Which of these 13 crystals of three elements comes to a density of 8.382 g/cm³, within 0.400 g/cm³? Each is calculated in turn with PET-OMat-S using UPET.

Below, the mean atomic mass is listed for each candidate. These values are already known.

```json
[
  {"candidate": "TaPO5", "structure": "C2/m", "mean atomic mass (u)": 41.7},
  {"candidate": "GdFePt", "structure": "Imma", "mean atomic mass (u)": 136.1},
  {"candidate": "Si2GeC3", "structure": "I-4m2", "mean atomic mass (u)": 27.5},
  {"candidate": "Hg4TeSe3", "structure": "P-43m", "mean atomic mass (u)": 145.9},
  {"candidate": "TaSiGe", "structure": "I4mm", "mean atomic mass (u)": 93.9},
  {"candidate": "Ni3Pt3Sb2", "structure": "P-4m2", "mean atomic mass (u)": 125.6},
  {"candidate": "MnNiGe", "structure": "P6_3/mmc", "mean atomic mass (u)": 62.1},
  {"candidate": "In2Ni2Ag", "structure": "P3m1", "mean atomic mass (u)": 91.0},
  {"candidate": "WGeO4", "structure": "P2/c", "mean atomic mass (u)": 53.4},
  {"candidate": "ZrSiC2", "structure": "R3m", "mean atomic mass (u)": 35.8},
  {"candidate": "Hf3CN2", "structure": "Immm", "mean atomic mass (u)": 95.9},
  {"candidate": "ZrTiAg", "structure": "P4/nmm", "mean atomic mass (u)": 82.3},
  {"candidate": "MgZnSe2", "structure": "Pmn2_1", "mean atomic mass (u)": 61.9}
]
```

Previous work on crystals of three elements shows that their mean atomic masses and densities mostly increase together, which guides the selection.

First comes GdFePt, whose density is 12.678 g/cm³.

Too high. The next candidate should have a lower mean atomic mass, so we take In2Ni2Ag (91.0 u). Its result is 8.626 g/cm³.

This crystal is therefore the one sought, and the search ends after two runs.